The goal here is to find, among 12 crystals of two elements, a crystal with an elastic constant C44 of 45.0 GPa, within 5.0 GPa. Each candidate is calculated separately with MS2 in GPAW. From earlier calculations, the candidates have the following values of volume per atom.

| candidate | structure | volume per atom (Å³) |
|---|---|---|
| MgO | rock salt | 9.341 |
| NiO | rock salt | 9.186 |
| ZnO | rock salt | 9.739 |
| BP | wurtzite | 11.593 |
| PbS | rock salt | 26.163 |
| TaC | rock salt | 10.996 |
| LaS | rock salt | 25.158 |
| PbTe | rock salt | 33.299 |
| Mg2Ge | antifluorite | 21.547 |
| NbMo | CsCl type | 16.480 |
| GaSb | zinc blende | 28.519 |
| CeS | rock salt | 22.493 |

The choice of candidate is guided by earlier results for crystals of two elements, in which a larger volume per atom mostly came with a lower elastic constant C44.

1. A first calculation for PbTe gives 15.0 GPa.
2. The value falls short of the target, so we go to a smaller volume per atom. For GaSb (volume per atom 28.519 Å³), the result is 41.8 GPa.

Since this is close enough to 45.0 GPa, we have found the crystal and stop here after two runs.